### A crystal with a set surface energy among films with (11-20) faces

One at a time, 12 films with (11-20) faces are calculated with PET-OMAD-S in UPET until one reaches a surface energy of 0.26 J/m², within 0.04 J/m². For each candidate, the mean nearest-neighbour distance from earlier calculations is as follows:

| candidate | crystal structure | film | mean nearest-neighbour distance (Å) |
|---|---|---|---|
| Zn4SeS3(11-20) | P3m1 | 5.7 Å | 2.28 |
| SiPbC2(11-20) | R3m | 5.1 Å | 1.86 |
| Al3Ga2AsP4(11-20) | R3m | 7.8 Å | 2.34 |
| Mg3Se2S(11-20) | P3m1 | 6.2 Å | 2.45 |
| Pb3TeSeS(11-20) | P3m1 | 4.4 Å | 2.80 |
| B3SbP2(11-20) | P3m1 | 5.1 Å | 1.95 |
| BaSi2(11-20) | P6/mmm | 10.2 Å | 2.72 |
| Mg2SeS(11-20) | R3m | 6.1 Å | 2.42 |
| In2AsN(11-20) | P3m1 | 5.9 Å | 2.24 |
| Al2Ga2InSb5(11-20) | R3m | 6.6 Å | 2.66 |
| Cd4SeS3(11-20) | P3m1 | 4.2 Å | 2.46 |
| Al6Cu3Ir(11-20) | P3m1 | 4.1 Å | 2.46 |

Within films with (11-20) faces, earlier results indicate that the surface energy is mostly lower where the mean nearest-neighbour distance is larger. This guides which candidate comes next. First calculated is Mg3Se2S(11-20): 0.54 J/m². This is too high, so the next candidate has a larger mean nearest-neighbour distance: Al2Ga2InSb5(11-20), at 2.66 Å. It gives 0.53 J/m². Too high, so the search moves to a larger mean nearest-neighbour distance and takes Pb3TeSeS(11-20) (2.80 Å), which yields 0.25 J/m². This is the crystal the search was looking for.